Target: a band gap of 2.431 eV ± 0.010 eV for Sc2GaInO6 (P-6m2). Parameter varied: pressure. Method: PBEsol, SIESTA. Calculations can be carried out at the following settings only: 0, 1.5, 3 and 6 GPa.

Starting at 0 GPa, the calculation yields 2.373 eV. Since the result at the extreme setting was already too low, the search continues on the one remaining side with 3 GPa, which gives 2.479 eV. Drawing a straight line through the two latest results puts the target near 1.6 GPa, so the next run is at 1.5 GPa. It gives 2.427 eV. With this result inside the tolerance, the search is concluded.